We search among 8 crystals of space group P4/mmm that contain palladium for one with a formation energy of −0.2094 eV/atom. A difference of 0.0100 eV/atom is allowed. Each candidate is calculated in turn with PBE in VASP.

For each candidate, earlier calculations provide the volume per atom. The following table collects them.

```
candidate  volume per atom (Å³)
LaPd2Sn                    21.9
V6PdPt                     13.9
CoPdSi4                    14.4
Nb6PdPt                    17.3
FeCoPd2                    13.6
Zn2FePd                    13.7
Ni2PdPt                    13.3
Ta6PdPt                    17.4
```

The volume per atom helps us here. In earlier results for crystals of space group P4/mmm that contain palladium, crystals with a larger volume per atom mostly had a lower formation energy. We begin with FeCoPd2 and obtain −0.0186 eV/atom. The value is above the target. Next comes Nb6PdPt, whose volume per atom is larger at 17.3 Å³. The result is −0.2140 eV/atom. With this crystal the search is complete.